My question here is simple: what biaxial strain in the (001) plane brings the density of Cs2GeCl6 (Fm-3m) to 3.42 g/cm³, give or take 0.01 g/cm³? To find out, I ran PET-MAD-S 1.6 calculations in UPET. I could only run the calculations at -2.25, -1.5, -0.75 and 0 %, so the answer has to come from those settings.

My first run, at -0.75 %, gives 3.35 g/cm³.

So far the value was too low. It is well established that stretching a crystal usually lowers its density, so the next setting to try was -2.25 %, and it gave 3.41 g/cm³. That is close enough to the target of 3.42 g/cm³, so the search ends after two runs.